The target is a mean nearest-neighbour distance of 2.3573 Å ± 0.0006 Å for Si2Ge (P-3m1). The strain along [1-100] under uniaxial stress is varied and each setting is evaluated with PET-MAD-S 1.6 in UPET. Calculations are available only at the following settings: -2.4, -1.2, 0, +1.2 and +2.4 %.

The first run, at 0 %, gives 2.3658 Å.
It is known that stretching a crystal usually moves its atoms apart. As the value so far is too high, the search moves to -2.4 %, which gives 2.3574 Å.
This meets the target of 2.3573 Å within tolerance, and the search stops.